The goal is the pressure at which Nb (bcc) has a Drude plasma energy of 9.50 eV, to within 0.04 eV. Each run uses PBE in ABINIT. The choice of setting is limited to 0, 4, 8 and 16 GPa.

At 16 GPa, the result is 9.83 eV.

The value from the first run is too high. That run used an extreme setting, so every remaining setting lies on one side. We try 8 GPa next and get 9.48 eV.

Close enough to the target of 9.50 eV. The search ends after two runs.